The aim is to find the biaxial strain in the (0001) plane at which GaInN2 (P3m1) attains a bulk modulus of 145 GPa, to within 2 GPa. Calculations with PBEsol in Quantum ESPRESSO provide the answer. We restrict the runs to -1.2, 0, +1.2 and +2.4 %, and no intermediate settings are computed.

The search starts at 0 %, where the result is 155 GPa. This is too high, and a single run does not show which way to go, so a second run follows at +2.4 %. It gives 134 GPa. Drawing a straight line through the two latest results puts the target near +1.1 %. At +1.2 %, the closest setting on offer, the result is 145 GPa. This meets the target of 145 GPa within the tolerance, so no further runs are needed.